At which biaxial strain in the (10-10) plane does the strain normal to the plane of Si2GeSn (R3m) reach -2.29 %, within 0.20 %? We answer this with GFN1-xTB calculations in tblite. The calculations are limited to a fixed set of settings, namely -3, -1.5, +1.5 and +3 %.

The search begins at +1.5 %, with a result of -1.17 %.
It is well established that a crystal that is stretched in a plane usually gets thinner across it. With the current value too high, the sensible next choice is +3 %, and it yields -2.25 %.
The result falls within the tolerance, which completes the search in two runs.